Using VASP with PBE+D3(BJ), we search for the strain along [1-100] under uniaxial stress that brings the volume per atom of ZnPbSeS (P3m1) to 25.047 Å³ within 0.020 Å³. Calculations are available only at -1.5, -0.75, 0, +0.75 and +1.5 %.

The first run, at 0 %, gives 25.233 Å³.

-0.75 % is chosen next because the value is too high and stretching a crystal usually gives it more volume. This run gives 25.148 Å³.

From a straight line through the last two runs, the target lies near -1.64 %. Running at the nearest setting, -1.5 %, yields 25.061 Å³.

This value falls inside the tolerance, which concludes the search.